We seek the biaxial strain in the (0001) plane at which Zn4CdS5 (P3m1) has a mean nearest-neighbour distance of 2.331 Å. A deviation of 0.001 Å is accepted. The mean nearest-neighbour distance is calculated with PBEsol, using VASP 6.6.1. Calculations are available only at the following settings: -2, -1, 0, +1 and +2 %.

The search starts at 0 %, which gives 2.337 Å.

So far the result is too high. It is known that stretching a crystal usually moves its atoms apart. The search therefore moves to -1 %. The value there is 2.331 Å.

The result is close enough to 2.331 Å. The search is complete after two runs.